The task is to identify which of 9 crystals of space group P3m1 has a density of 4.3 g/cm³, within 0.3 g/cm³. The density is calculated with PBEsol in Quantum ESPRESSO 7.5, one candidate at a time.

The candidates are listed below together with their mean atomic mass, which is known beforehand.

```json
[
  {"candidate": "InNiAuPd", "mean atomic mass (u)": 119},
  {"candidate": "CoNi2Ru", "mean atomic mass (u)": 69},
  {"candidate": "CoCu4O5", "mean atomic mass (u)": 39},
  {"candidate": "CaZn2O3", "mean atomic mass (u)": 36},
  {"candidate": "Al2GaAs3", "mean atomic mass (u)": 58},
  {"candidate": "ZrHf2WN4", "mean atomic mass (u)": 86},
  {"candidate": "Zn2HgS3", "mean atomic mass (u)": 71},
  {"candidate": "HfCrN2", "mean atomic mass (u)": 65},
  {"candidate": "GaSbAsN", "mean atomic mass (u)": 70}
]
```

Since earlier results for crystals of space group P3m1 show a higher density mostly where the mean atomic mass is higher, the candidates are chosen with this in view.

1. For ZrHf2WN4, the first candidate, the density comes out as 12.9 g/cm³.
2. The value is above the target. A lower mean atomic mass is therefore sought, and CoCu4O5 (39 u) is calculated next, giving 5.9 g/cm³.
3. This is too high, so a crystal with a lower mean atomic mass is taken next. The choice is CaZn2O3, with a mean atomic mass of 36 u, and it gives 4.5 g/cm³.

Accordingly, this is the crystal sought, and the search is concluded.